Finding the biaxial strain in the (010) plane that gives AlInO3 (Cm) a chosen band gap

We want to know at which biaxial strain in the (010) plane the band gap of AlInO3 (Cm) reaches 1.91 eV, within 0.01 eV. We answer this with PBEsol calculations in VASP. Runs are available at -0.8, 0, +0.8 and +1.6 % and at no other settings.

We begin at 0 % and obtain 2.00 eV. The value lies above the target. One point does not show the direction of change, so we try +0.8 % next and get 1.91 eV. That is within the tolerance, and the search stops here, after two runs in total.